We look for a band gap of 3.82 eV, within 0.10 eV, among 10 crystals of three elements. The candidates are calculated one after the other with HSE03, run in VASP. The atomic positions and cell shapes had already been relaxed with r2SCAN. The present calculations start from those structures.

The table below gives the mean atomic mass of each candidate, which is known in advance.

| candidate | structure | mean atomic mass (u) |
|---|---|---|
| Zn2SeS | R3m | 60.45 |
| CaCo2O4 | Pmmn | 31.71 |
| Cd2P3I | C2/c | 74.11 |
| AlGa2As3 | P3m1 | 65.20 |
| Al2AsP | P-4m2 | 39.96 |
| Ga3InSb4 | P3m1 | 101.38 |
| ScCuTe2 | P3m1 | 90.93 |
| Ag2PdO2 | Immm | 70.83 |
| CsCdF3 | cubic perovskite | 60.46 |
| PtSnS4 | P2/m | 73.67 |

Earlier results for crystals of three elements show that those with a higher mean atomic mass mostly have a smaller band gap. We use this to guide the choice.

The first candidate is Al2AsP, which gives 1.76 eV.

Too low. To bring the value up, we move to a lower mean atomic mass. The next candidate is CaCo2O4 with 31.71 u, and it gives 3.79 eV.

This is within the tolerance of the target, so this crystal is the one we were looking for.